The question is which of 8 crystals that contain tin has an elastic constant C11 of 72.9 GPa, within 6.0 GPa. The elastic constant C11 is calculated with optB88-vdW in VASP 6.6.1, one candidate at a time.

The mean nearest-neighbour distance of every candidate is available from previous calculations, listed below.

```json
[
  {"candidate": "CuPd2Sn", "structure": "P4/mmm", "mean nearest-neighbour distance (Å)": 2.796},
  {"candidate": "AuPd2Sn", "structure": "P4/mmm", "mean nearest-neighbour distance (Å)": 2.853},
  {"candidate": "GeSn", "structure": "zinc blende", "mean nearest-neighbour distance (Å)": 2.697},
  {"candidate": "Sn2TeSe", "structure": "R-3m", "mean nearest-neighbour distance (Å)": 3.083},
  {"candidate": "SnPbO3", "structure": "cubic perovskite", "mean nearest-neighbour distance (Å)": 2.222},
  {"candidate": "SnO2", "structure": "rutile", "mean nearest-neighbour distance (Å)": 2.081},
  {"candidate": "YSn3", "structure": "Cu3Au type", "mean nearest-neighbour distance (Å)": 3.340},
  {"candidate": "SiSn", "structure": "wurtzite", "mean nearest-neighbour distance (Å)": 2.628}
]
```

Looking at earlier results for crystals that contain tin, the ones with a larger mean nearest-neighbour distance mostly show a lower elastic constant C11, so the mean nearest-neighbour distance serves as a guide in the choice. The calculation for CuPd2Sn, the first candidate, gives 178.4 GPa. We are above the target, so I chose YSn3, which has a larger mean nearest-neighbour distance (3.340 Å). The calculation gives 68.7 GPa. With 68.7 GPa, YSn3 is close enough to 72.9 GPa. The search needed two runs.